The question is which biaxial strain in the (11-20) plane brings the volume per atom of Mg2SeS (R-3m) to 18.587 Å³, within 0.060 Å³. Calculations with PBEsol in VASP answer it. The available settings are -2.4, -1.2, 0, +1.2 and +2.4 %. No others can be run.

First setting: 0 %. Result: 18.759 Å³.

So far the result is too high. Since stretching a crystal usually gives it more volume, the next setting is -1.2 %. It gave 18.442 Å³. Settings -1.2 % and 0 % are neighbours. Their results enclose 18.587 Å³. Neither is within the tolerance. The nearest result belongs to -1.2 %: 18.442 Å³. A linear estimate gives about -0.7 %.